Crystals that contain germanium: finding a crystal by its formation energy

Among 12 crystals that contain germanium, find one with a formation energy of −0.573 eV/atom to within 0.100 eV/atom. Each candidate needs its own MACE-MPA-0 calculation in MACE 0.3.16.

Below is the mean nearest-neighbour distance for each candidate. These values come from earlier calculations.

```
candidate    structure  mean nearest-neighbour distance (Å)
Zr3GeO8           Pmm2                                1.974
K2GeO3            C2/c                                2.064
LuCo2SiGe         I4mm                                2.419
ZrPt3Si2Ge2         Pm                                2.515
Si2Ge3SnN8          C2                                1.798
ZrHfSiGe        P4/mmm                                2.699
ZnGeP2           I-42d                                2.363
ZrSiGePbO8          P2                                1.904
Ta3WSi4Ge4          Cm                                2.686
ZrHfNbGeO8        P222                                1.941
TaGe2           P6_222                                2.695
Ba6SiGeO10       I-42m                                2.165
```

Earlier results for crystals that contain germanium show a pattern. Those with a larger mean nearest-neighbour distance mostly have a higher formation energy. This guides our choice.

Ta3WSi4Ge4 comes first. Its formation energy is −0.241 eV/atom. The result is above the target. We move to ZrPt3Si2Ge2, with a smaller mean nearest-neighbour distance of 2.515 Å. Its result is −0.532 eV/atom. This crystal meets the target of −0.573 eV/atom. The search is complete.